The question was at which pressure the minimum direct gap of N2O (Pnma) came to 5.73 eV, within 0.02 eV. This was answered by PBEsol+D3(BJ) calculations in Quantum ESPRESSO. Only the settings 0, 1, 2 and 4 GPa were available for runs.

The series began at 0 GPa, with a result of 5.95 eV. The result of the first run, made at an end of the range of settings, was too high. That left only the settings on one side. 2 GPa was tried next and gave 5.72 eV. That met the target within the tolerance. The search was closed after two runs. An interpolation between the runs put the exact value of 5.73 eV at about 1.91 GPa.